### The pressure at which Al2AsP (Cm) attains a chosen lattice parameter c

For Al2AsP (Cm), we searched for the pressure that brings the lattice parameter c to 6.7810 Å, allowing a deviation of 0.0070 Å, using PBEsol as implemented in VASP 6.6.1. Runs are available at 0, 1.5, 3 and 6 GPa and at no other settings.

A first run at 0 GPa returns 6.8249 Å. The value so far is too high. Since pressure usually shortens the lattice parameters, the next run moved to 1.5 GPa, which gave 6.7834 Å. This is close enough to 6.7810 Å to satisfy the tolerance, and the search stops at this point.